This section records a search among 8 crystals of two elements for one with a bulk modulus of 22 GPa, within 3 GPa. Each candidate was calculated in turn with PBE+D3 in CP2K 2026.2.

The table below lists the volume per atom of each candidate, taken from earlier calculations.

| candidate | structure | volume per atom (Å³) |
|---|---|---|
| CdO | rock salt | 13.6 |
| LaAs | rock salt | 29.1 |
| ZnO | P4_2/mnm | 12.8 |
| SnS2 | P6_3mc | 23.2 |
| InTe | CsCl type | 28.6 |
| AlAs | zinc blende | 23.2 |
| CdTe | zinc blende | 35.0 |
| InTe | R3m | 36.5 |

I relied on a trend seen in earlier results for crystals of two elements: where the volume per atom is larger, the bulk modulus mostly falls. The first candidate is AlAs, and its bulk modulus comes out as 70 GPa. That is too high, so I turned next to a crystal with a larger volume per atom: CdTe, whose volume per atom is 35.0 Å³. It gives 40 GPa. The result lies above the target, so the next candidate was InTe (R3m), with a larger volume per atom of 36.5 Å³. Its result is 22 GPa. I therefore take this crystal as the answer to the search, after three runs in total.